Calculations with mBJ in VASP 6.6.1 are carried out at several values of the strain along [001] under uniaxial stress until the band gap of V2ZnO6 (C2/m) lies within 0.01 eV of 2.60 eV. Structural relaxation had been carried out earlier with r2SCAN. Results can be obtained at -2, -1, 0, +1 and +2 % and at no other setting.

At +2 %, the starting point, the result is 2.77 eV. At the extreme setting used first, the value was too high. This leaves only the settings on one side to be tried. The run at +1 % gives 2.71 eV.

Drawing a straight line through the two latest results gives roughly -0.8 %. The run is made at -1 %, the nearest available, and returns 2.60 eV. The result meets the target within the tolerance, and the search stops here, after three runs.

The runs described above are listed below in the order in which they were carried out.

| strain (%) | band gap (eV) |
|---|---|
| 2 | 2.77 |
| 1 | 2.71 |
| -1 | 2.60 |